Searching crystals that contain aluminium for a given minimum direct gap

Which of the 14 crystals that contain aluminium has a minimum direct gap of 3.607 eV, give or take 0.100 eV? I checked one candidate at a time with LDA calculations in SIESTA. For the geometries, I used structures relaxed with PBE+D3(BJ).

For guidance I had the mean atomic mass of all candidates already, as in this table.

| candidate | mean atomic mass (u) |
|---|---|
| Al2AsPO8 (P222) | 24 |
| AlGaB2N4 (P-6m2) | 22 |
| AlGa2N3 (P3m1) | 35 |
| AlAuSe2 (Pmn2_1) | 95 |
| InAlN2 (P-6m2) | 42 |
| AlB5N6 (P-62m) | 14 |
| Al2Ga5InSe8 (P3m1) | 72 |
| Al2BiPO8 (P222) | 35 |
| AlIn3N4 (Imm2) | 53 |
| Al6TeSe2S3 (Cm) | 45 |
| ScAl2BN4 (Amm2) | 21 |
| Al2GaB3N6 (Amm2) | 20 |
| AlBN2 (P-6m2) | 16 |
| Al4Se3S (P3m1) | 47 |

The guide here was a trend from earlier results for crystals that contain aluminium, in which a higher mean atomic mass mostly comes with a smaller minimum direct gap.

The first candidate was Al2BiPO8, and its minimum direct gap came out as 1.612 eV.

That is too low, so the next candidate needed a lower mean atomic mass: AlB5N6, with 14 u. It gave 3.663 eV.

That puts it within the tolerance, so I stopped the search with this crystal.